Finding the thickness of a film with (110) faces that gives Ti3Pd5 (P4/mmm) a target density of states near the Fermi level

The goal is the thickness of a film with (110) faces that brings the density of states near the Fermi level of Ti3Pd5 (P4/mmm) to 0.857 states/eV per atom, within 0.003 states/eV per atom. We calculate with PBE in the unnamed plane-wave code. Runs exist only at the following settings: 4.7, 7, 9.3 and 11.7 Å.

A first run at 9.3 Å returns 0.865 states/eV per atom.

Since the value is too high and one run gives no direction, the next run goes to 11.7 Å. It returns 0.858 states/eV per atom. This lies within the tolerance, so the search stops.